**Finding a match in volume per atom among crystals of space group I-4**

Here's a search through 12 crystals of space group I-4 for a volume per atom of 25.020 Å³ (tolerance 0.800 Å³). Each volume per atom is a PBEsol calculation in VASP 6.6.1, done one candidate at a time. The table lists the mean atomic mass of each candidate, which was known beforehand:

```
candidate   mean atomic mass (u)
AlNO4                       17.5
AlIn2SbN4                   54.3
MgAg2SiTe4                  97.3
LiGeBO4                     22.1
AlGaCdSe4                   75.0
Zr2NbSiO8                   36.0
MgAg2SnTe4                 108.6
Ga4InSb5                   100.3
MgAg2SnSe4                  84.3
MgAg2SnS4                   60.9
CaMgW2Se8                   88.7
Pd3As                       98.5
```

The earlier results for crystals of space group I-4 point to a trend: a higher mean atomic mass mostly goes along with a larger volume per atom. That's what guides the choice here.

1. MgAg2SnSe4 comes first, at 26.712 Å³.
2. Too high. Moving to a lower mean atomic mass, the next candidate is AlGaCdSe4 (75.0 u), which gives 25.251 Å³.

It's within the tolerance, so this is the one. Total: two runs.